The aim here is a minimum direct gap of 1.03 eV for HfSnSe4 (C2/m), to within 0.02 eV, by adjusting the biaxial strain in the (100) plane. Each trial is a calculation with r2SCAN+rVV10 in VASP 6.6.1. Before these calculations, each structure was relaxed with another method, PBE+D3(BJ). The calculations can only be carried out at a fixed set of settings, namely 0, +1.2, +2.4 and +3.6 %.

The first run, at +3.6 %, gives 0.66 eV. The first run already used a setting at one end of the available range, and its result came out too low. That leaves only settings on one side to try, so the next run uses +1.2 %. It gives 0.97 eV. That was a move in the right direction, though it fell short. Going further, to 0 %, gives 1.02 eV. With this, the target of 1.03 eV is met within the tolerance, and no further runs are needed.